Search over biaxial strain in the (001) plane for ZrHClO (Pmm2), target density 4.33 g/cm³ within 0.01 g/cm³, using PBE in SIESTA. Runs are possible only at -1.6, -0.8, 0, +0.8 and +1.6 %.

First run at −0.8 %: 4.29 g/cm³.

Stretching a crystal usually lowers its density. With the value too low, this points to −1.6 %, which gives 4.33 g/cm³.

That meets the target of 4.33 g/cm³ within tolerance after two runs. Search complete.